## The thickness of a film with (100) faces needed for a chosen surface energy in PtRu (Pmn2_1)

The question is at which thickness of a film with (100) faces the surface energy of PtRu (Pmn2_1) reaches 2.894 J/m², within 0.004 J/m². We answer it with PBEsol calculations in Quantum ESPRESSO 7.5. The available runs are at 4.1, 5.4, 6.8 and 8.2 Å only.

The first calculation is at 5.4 Å, and it gives 2.868 J/m². That is too low. One run does not tell us which way to go, so we try 8.2 Å next and get 2.896 J/m². This is close enough to 2.894 J/m², within the tolerance. The search ends after two runs.